The goal is a density of 5.9 g/cm³, within 0.3 g/cm³, and the candidates are 16 crystals that contain hafnium. Calculations with WC in SIESTA are done for one candidate at a time.

Below is a table of the candidates and their known mean atomic mass.

```
candidate                  mean atomic mass (u)
HfPbO3 (cubic perovskite)                    87
ZrHfCo4Si4 (Cmmm)                            62
ZrHf2Pb3O9 (Pmm2)                            81
HfTiPb2O6 (R3m)                              74
HfB (rock salt)                              95
Zr3HfO8 (C222)                               48
Hf2MoN3 (P-3m1)                              82
NaHf2BiO6 (P4/mmm)                           68
HfTiMoN3 (P3m1)                              61
ZrHfGe2O8 (Pm)                               45
Y2HfTiO7 (Cm)                                47
Hf3Ti3C4 (P3m1)                              73
HfTi3O8 (Cmmm)                               38
Hf4CN3 (Pm-3m)                               96
ZrHfSeC (R3m)                                90
HfSiO4 (I-4m2)                               45
```

For crystals that contain hafnium, earlier results indicate that the density is mostly higher where the mean atomic mass is higher. The choice of candidates follows this trend.

Starting with ZrHf2Pb3O9, the calculated density is 9.5 g/cm³. This is too high, so the next candidate has a lower mean atomic mass: Zr3HfO8, whose mean atomic mass is 48 u. It gives 5.7 g/cm³. That value is close enough to 5.9 g/cm³, so this crystal is the one sought, found after two runs.